The aim was to find the biaxial strain in the (100) plane at which the strain normal to the plane of Sb2S3 (Pnma) reached -0.605 %, within 0.100 %. This was determined by calculations with MACE-MPA-0+D3(BJ) in MACE 0.3.16. The available settings were limited to -1.5, -0.75, +0.75 and +1.5 %, and no runs were made at other values.

The search began at +1.5 %, where the calculation gave -1.176 %. The result up to this point was too low. Because a crystal that is stretched in a plane usually gets thinner across it, the setting was changed to +0.75 %. This gave -0.596 %. The target of -0.605 % was thereby met within the tolerance, and the search ended after two runs. By interpolation between the runs, a result of exactly -0.605 % would correspond to about +0.762 %.